## KTaO3 (cubic perovskite): shortest interatomic distance against pressure

For KTaO3 (cubic perovskite), the shortest interatomic distance depends on the pressure. This search finds the pressure that gives a shortest interatomic distance of 1.989 Å, within 0.002 Å. The calculations are done with r2SCAN in the unnamed code. Only the settings -2, -1, 0, 1.8, 4.2, 9, 18, 30, 45 and 60 GPa are available for runs.

A first calculation is made at 0 GPa. It returns 1.995 Å.

The current value is too high. It is known that pressure usually brings the atoms closer together. The search therefore moves to 1.8 GPa, which gives 1.989 Å. The result matches the target of 1.989 Å within the tolerance. No further runs are needed.